The aim was to find the strain along [100] under uniaxial stress at which the minimum direct gap of HfWO5 (Pmn2_1) reached 1.214 eV, within 0.004 eV. This was done with PBE calculations in CP2K 2026.2. Runs were possible at -3.6, -2.4, -1.2 and 0 % and at no intermediate or further settings.

Starting at 0 %, the first result was 1.131 eV. Since the first run was at the limit of the range and gave too low a value, every remaining candidate lay on one side of it. The following run used −2.4 % and returned 1.177 eV.

A straight line through the last two runs reached the target at about −4.3 %. The nearest available setting was −3.6 %, which gave 1.212 eV. Since this fell within the tolerance, the search stopped after three runs.